This search concerns ScAlN2 (Cm): which biaxial strain in the (010) plane brings its mean nearest-neighbour distance to 1.9309 Å, within 0.0005 Å? Each run is a calculation with r2SCAN in VASP. Runs can be carried out at the following settings only: -1.5, -1, -0.5 and 0 %.

The initial run at 0 % gives a value of 1.9340 Å. It is known that stretching a crystal usually moves its atoms apart. With the current value too high, this points to −0.5 % as the next setting, which gives 1.9307 Å. Since this is within the tolerance, the search is closed, having taken two runs in total.